# Log: screening crystals of space group Cc by band gap

Target: a band gap of 1.397 eV, within 0.100 eV, among 13 crystals of space group Cc. Calculations are PBEsol in GPAW, one candidate per run. The structures are not relaxed at this level. I took them from a PBE relaxation done beforehand. The table below gives the mean atomic mass of each candidate, which I already had.

| candidate | mean atomic mass (u) |
|---|---|
| Zn3BeTe4 | 89.4 |
| Si2GeN4 | 26.4 |
| TiSiN2O | 24.0 |
| AlAgSeS | 61.5 |
| Hg4GeS6 | 97.0 |
| Ga3As2P | 65.0 |
| Ti2N2O | 27.9 |
| BiSbSe3 | 113.5 |
| BaSbCl | 98.2 |
| BiSbTe3 | 142.7 |
| HfSiN2O | 50.1 |
| Mg2VInO6 | 31.0 |
| SiSnN2O | 38.2 |

I go by a trend among crystals of space group Cc: a higher mean atomic mass usually comes with a smaller band gap.

Starting with Mg2VInO6, I get a band gap of 2.157 eV. Above target. Next candidate: HfSiN2O, mean atomic mass 50.1 u, which is higher. It gives 3.727 eV. The rule of thumb fails for HfSiN2O: the result moved away from the target. There is more to it than the mean atomic mass. To bring the value down I chose BiSbSe3, whose mean atomic mass of 113.5 u is higher. Its result is 0.608 eV. By a straight line through the last two points, the target lies at a mean atomic mass of about 97.5 u. Of the candidates left, Hg4GeS6 is closest with 97.0 u. It gives 0.324 eV. With Hg4GeS6 the result got further from the target, so the mean atomic mass alone does not decide it. To bring the value up I chose AlAgSeS, whose mean atomic mass of 61.5 u is lower. Its result is 1.321 eV. This is within tolerance, so the search ends here after five runs.